Here is how I searched 10 crystals of two elements for a maximum atomic spin moment of 0.804 μB, within 0.080 μB. The runs used r2SCAN in Quantum ESPRESSO 7.5, one candidate at a time. The structures were relaxed with PBEsol before these calculations. From earlier calculations, the candidates have the following densities of states near the Fermi level.

| candidate | DOS within 0.2 eV of the Fermi level (states/eV per atom) |
|---|---|
| CuRh (CsCl type) | 0.67 |
| NiPd (P-3m1) | 1.62 |
| CrP (P6_3/mmc) | 0.39 |
| FeMo (Cmme) | 0.65 |
| CoCu (CsCl type) | 0.83 |
| Ni2Pt (P-3m1) | 1.29 |
| Co3Ir (Pmm2) | 0.80 |
| AlFe (CsCl type) | 1.31 |
| Co3Mo (P6_3/mmc) | 0.67 |
| MnS (rock salt) | 0.27 |

The choice follows a trend seen for crystals of two elements: where the density of states near the Fermi level is higher, the maximum atomic spin moment is mostly smaller.

I started with CuRh, which gave 1.006 μB.

That is too high, so I picked a crystal with a higher density of states near the Fermi level: Co3Ir, at 0.80 states/eV per atom. It gave 2.042 μB.

Co3Ir went the wrong way, despite the rule of thumb. Density of states near the Fermi level clearly isn't the whole story. The search continued. To bring the value down, the search moves to a higher density of states near the Fermi level and takes Ni2Pt (1.29 states/eV per atom), which gives 0.857 μB.

That matches 0.804 μB within the tolerance. This is the one. It took three runs.